**Matching a target transverse strain of BaIn2AgIr (I4mm) through adjustment of the strain along [110] under uniaxial stress**

This section seeks the strain along [110] under uniaxial stress for which BaIn2AgIr (I4mm) attains a transverse strain of -0.162 %, allowing a deviation of 0.040 %. The transverse strain is calculated with PBEsol using VASP. Runs were possible at -1, -0.5, +0.5 and +1 % only, and the discussion below is confined to these settings.

Beginning at +1 %, the first run returns -0.353 %. At -0.5 %, the calculation gives 0.175 %. This setting was selected because the preceding value was too low and because a crystal that is stretched in one direction usually shrinks across it. Linear estimation from the two latest runs suggests a setting of about +0.46 %. The nearest available choice, +0.5 %, is calculated next and yields -0.177 %. This is sufficiently close to the target value of -0.162 %, and the search ends here.

The runs described above are collected in the table below, in the order in which they were carried out.

```
strain (%)  transverse strain (%)
1                          -0.353
-0.5                        0.175
0.5                        -0.177
```